# Biaxial strain in the (10-10) plane and the mean nearest-neighbour distance of Li2Mg3Au (P-3m1)

The biaxial strain in the (10-10) plane required for Li2Mg3Au (P-3m1) to have a mean nearest-neighbour distance of 2.809 Å, within a tolerance of 0.003 Å, is found through a series of RPBE calculations in SIESTA. Runs can be carried out at -1.5, -0.75, 0, +0.75 and +1.5 %, and at no other setting.

Starting at 0 %, the calculation returns 2.849 Å. The value obtained so far is too high. Since stretching a crystal usually moves its atoms apart, the next run uses -0.75 %, which gives 2.831 Å.

The last two runs, joined by a straight line, point to roughly -1.67 %. At -1.5 %, the closest setting that can be used, the result is 2.811 Å. This value lies within the tolerance of the target, so the search stops here.